## A target effective hole mass among crystals that contain nitrogen

This search goes through 15 crystals that contain nitrogen one at a time, calculating the effective hole mass with revPBE in SIESTA 5.4.2, until one reaches 0.76 mₑ within 0.04 mₑ. The crystal structures had been relaxed beforehand with PBEsol. Earlier calculations give the minimum direct gap of each candidate:

<table>
<tr><th>candidate</th><th>structure</th><th>minimum direct gap (eV)</th></tr>
<tr><td>Zr3Si3N8</td><td>R3</td><td>2.485</td></tr>
<tr><td>Sc2AlN3</td><td>Cm</td><td>2.281</td></tr>
<tr><td>YSc2AlN4</td><td>I-4m2</td><td>0.412</td></tr>
<tr><td>Y2Sc2AlN5</td><td>Cm</td><td>0.925</td></tr>
<tr><td>Y2Sc2InN5</td><td>Cm</td><td>1.492</td></tr>
<tr><td>La8Se3S3N4</td><td>Pm</td><td>1.594</td></tr>
<tr><td>ZnGeN2</td><td>Pna2_1</td><td>1.988</td></tr>
<tr><td>Al5GaN6</td><td>P3m1</td><td>3.654</td></tr>
<tr><td>Si5GeN8</td><td>Pm</td><td>4.284</td></tr>
<tr><td>YScGaN3</td><td>P3m1</td><td>1.815</td></tr>
<tr><td>Sc3In2N5</td><td>I4/mmm</td><td>0.585</td></tr>
<tr><td>YSc4In3N8</td><td>Pm</td><td>1.209</td></tr>
<tr><td>Sc2AlIn2N5</td><td>R3m</td><td>1.636</td></tr>
<tr><td>Hf3Si3N8</td><td>R3</td><td>2.832</td></tr>
<tr><td>AlGa4InN6</td><td>Cm</td><td>1.734</td></tr>
</table>

For crystals that contain nitrogen, earlier results show that a larger minimum direct gap mostly goes with a larger effective hole mass. The choice of candidate follows this.

We began with Si5GeN8, which gives 1.06 mₑ. Above the target, hence a smaller minimum direct gap: Al5GaN6, with 3.654 eV, gives 0.77 mₑ. This meets the target of 0.76 mₑ, so it is the crystal in question.